At what pressure does Ge2Sb2Te5 (P-3m1) have a density of 8.51 g/cm³, within 0.10 g/cm³? This is determined by calculation, using r2SCAN in the unnamed plane-wave code. Only the settings 0, 0.9, 2.1, 4.5, 9, 15, 22.5 and 30 GPa are available for calculation.

A first calculation at 22.5 GPa yields 8.30 g/cm³. The result stands too low, and pressure raises the density. On that basis 30 GPa is chosen next and gives 8.84 g/cm³. No available setting is acceptable. The results for 22.5 GPa and 30 GPa, adjacent in the range, lie either side of the target of 8.51 g/cm³ but both outside tolerance. 22.5 GPa gives the nearer value, 8.30 g/cm³, and linear interpolation suggests about 25.42 GPa.